Candidates from a set of 15 crystals that contain hafnium are calculated one at a time with PBEsol in VASP, until one shows a Young's modulus of 103 GPa within 10 GPa. For each candidate, the volume per atom is known from earlier calculations and appears in the table below.

```
candidate              volume per atom (Å³)
Hf2CoAuSn2 (R3m)                      19.92
Hf2AlCu (P4/mmm)                      17.12
HfNbGe2 (P4/mmm)                      18.39
HfGe3O8 (Immm)                        10.23
HfTiPb2O6 (P4/mmm)                    13.00
Hf4CN2 (I4/mmm)                       13.25
Mg2HfTiO6 (P4/mmm)                    12.15
HfIrSb (half-Heusler)                 20.47
Hf2TiC3 (P-3m1)                       11.46
HfCo2Si2 (I4/mmm)                     12.96
ZrHfS4 (P2_1/m)                       19.43
HfTaC2 (P-3m1)                        12.18
Zr2HfC3 (I4/mmm)                      12.56
Ba2ZrHfO6 (Fm-3m)                     14.44
HfGe5N8 (R-3m)                        10.57
```

For crystals that contain hafnium, earlier results link a larger volume per atom to a lower Young's modulus in most cases, which directs the search.

Starting with Ba2ZrHfO6, we find a Young's modulus of 259 GPa. The value exceeds the target, and we choose ZrHfS4, whose volume per atom is larger at 19.43 Å³. It gives 107 GPa. With this result, the search finds the crystal that matches the target of 103 GPa.